Identifying a crystal with a chosen maximum zone-centre phonon frequency without LO shift among crystals that contain selenium

Using SevenNet-l3i5 in SevenNet 0.13.0, we calculate the maximum zone-centre phonon frequency without LO shift of 10 crystals that contain selenium in sequence until one reaches 160 cm⁻¹ within 7 cm⁻¹.

Below, each candidate is given with its volume per atom from prior calculations.

| candidate | volume per atom (Å³) |
|---|---|
| Cd3PbTe2Se2 (Pm) | 35.638 |
| Na2AlBSe4 (I-4) | 24.039 |
| Al5CuSe8 (F-43m) | 21.460 |
| BaZrPb2Se7 (Imma) | 32.006 |
| AlTlSeS (R3m) | 22.847 |
| LiInSeS (I2_12_12_1) | 25.236 |
| Pb8Te3Se3S2 (Pmm2) | 31.860 |
| MgZn2CdSe4 (P3m1) | 26.113 |
| Mn2NiSe4 (spinel) | 19.014 |
| AlAuSe2 (P3m1) | 25.986 |

The choice of the next candidate follows a trend seen in earlier results for crystals that contain selenium: a larger volume per atom mostly accompanies a lower maximum zone-centre phonon frequency without LO shift. Starting with BaZrPb2Se7, we obtain a maximum zone-centre phonon frequency without LO shift of 187 cm⁻¹. Too high: the next candidate needs a larger volume per atom. Cd3PbTe2Se2, at 35.638 Å³, yields 164 cm⁻¹. This is the crystal sought, and the search ends after two runs.